# Median optical transition energy of SiSbTe3 (R-3) as a function of share of Te replaced by S

Calculations with r2SCAN+D3(BJ) in VASP 6.6.1 are used to identify the share of Te replaced by S that brings the median optical transition energy of SiSbTe3 (R-3) to 3.01 eV, within 0.07 eV. For this purpose, computations are limited to the values 0, 33.3, 50, 83.3 and 100 %.

At 100 %, the first run produces a value of 4.15 eV. Because the initial run employed an extreme setting and its result exceeded the target, the search can continue in one direction only. The setting 83.3 % is taken next and yields 3.79 eV. Drawing a straight line through the two most recent runs gives an estimate of about 47 %. Of the available settings, 50 % lies nearest, and the run there gives 3.21 eV. According to a linear estimate from the last two runs, the target lies at about 39 %. The calculation is carried out at 33.3 %, the nearest available setting, and produces 2.99 eV. The value falls within the accepted tolerance, which brings the search to an end after four runs.